## Locating a required Young's modulus among crystals of space group P2/m

Problem: 8 crystals of space group P2/m are candidates for a Young's modulus of 68.05 GPa, within 8.00 GPa. We calculate them one by one with PET-MAD-S 1.6 in UPET.

From earlier calculations, the candidates have the following values of volume per atom.

```
candidate  volume per atom (Å³)
Ta5W3                     17.14
Sc5InN6                   11.51
Mg2AlIn                   20.85
ZrHf2N2                   14.11
TaW3                      16.38
LuScF6                    12.84
Pb2SeS                    28.13
Ti3WO8                    10.62
```

Guide: in earlier results for crystals of space group P2/m, the Young's modulus is mostly lower where the volume per atom is larger.

Candidate 1 is LuScF6, which gives 112.79 GPa. The result is above the target, so we move to a larger volume per atom and take ZrHf2N2, at 14.11 Å³. Result: 254.30 GPa. With ZrHf2N2, the result departs from the target despite the rule of thumb. Volume per atom is therefore not everything, and we proceed. Since the value is too high, Mg2AlIn follows, its volume per atom being larger at 20.85 Å³. It yields 64.62 GPa. This crystal meets the tolerance and ends the search.